At which pressure does the lattice parameter a of MgZnSnO4 (Imma) equal 5.9458 Å, within 0.0040 Å? Rigid-ion Morse calculations in LAMMPS are used to answer this. Runs are available at 0, 1.5, 3 and 6 GPa and at no intermediate or further settings.

The run at 0 GPa is the first and gives 6.0212 Å. It is known that pressure usually shortens the lattice parameters. With the current value too high, this points to 1.5 GPa as the next setting. The run gave 6.0014 Å.

The straight line through the two most recent results crosses the target at about 5.7 GPa. At 6 GPa, the nearest setting available, the result is 5.9483 Å. This meets the target: at 6 GPa, the value is 5.9483 Å.